**Finding the biaxial strain in the (0001) plane that gives TiS (NiAs type) a chosen volume per atom**

The biaxial strain in the (0001) plane is varied for TiS (NiAs type). The aim is a volume per atom of 14.40 Å³, with a tolerance of 0.02 Å³. UPET 0.3.1 computes each run with PET-OMAD-S. The search is limited to the settings 0, +0.75, +1.5 and +2.25 %.

The search begins at 0 %. This gives 14.25 Å³.

The value so far is too low. We know that stretching a crystal usually gives it more volume. The next setting is therefore +0.75 %. It gives 14.39 Å³.

That lies within the tolerance. The search took two runs.